For LiScS2 (P-6m2), we search for the thickness of a film with (11-20) faces that brings the minimum direct gap to 1.24 eV, accepting any result within 0.05 eV. All runs use PBEsol in Quantum ESPRESSO 7.5. Runs are available at 4.3, 8.7, 13 and 17.4 Å and at no other settings.

At 8.7 Å, the starting point, the calculation yields 1.65 eV. The value lies above the target. One point does not show the direction of change, so we try 17.4 Å next and get 1.22 eV. That is within the tolerance, and the search stops here, after two runs in total.